### On the pressure required for a given change in volume per atom of Zr2TiGeO8 (Cm)

Which pressure brings the change in volume per atom of Zr2TiGeO8 (Cm) to −6.1 %, within 0.4 %? Calculations with PBEsol in SIESTA can answer this. Runs are possible at 5, 10, 15 and 20 GPa and at no other settings.

At 5 GPa, the calculation gives −3.1 %. Since the starting point was an extreme setting and the result was too high, the search can only move in one direction. The next candidate is 10 GPa, and it yields −5.9 %. The target is met at 10 GPa, where the calculation gives −5.9 %. In total, two runs were made.